## Adjustment of share of Se replaced by S for a prescribed lattice parameter a of CdSe (zinc blende)

The share of Se replaced by S at which the lattice parameter a of CdSe (zinc blende) comes to 6.02 Å, within 0.01 Å, is sought. Calculations were performed with PET-OMAD-S+D3(BJ) in UPET 0.3.1. No settings other than 0, 25, 50, 75 and 100 % were considered in the calculations.

The value obtained in the first run, at 50 %, is 5.89 Å. This is too low, and the direction cannot be told from one run, so a second run is made at 75 %, giving 5.83 Å. The last step went the wrong way, so 25 %, on the other side, is taken next. It gives 5.96 Å. By a linear estimate from the last two runs, the target lies at about 2 %. The run is made at the nearest available setting, 0 %, and gives 6.02 Å. The target 6.02 Å is thereby reached within the tolerance, and no further runs were made.

For reference, all runs are collected below in the order in which they were performed.

| share replaced (%) | a (Å) |
|---|---|
| 50 | 5.89 |
| 75 | 5.83 |
| 25 | 5.96 |
| 0 | 6.02 |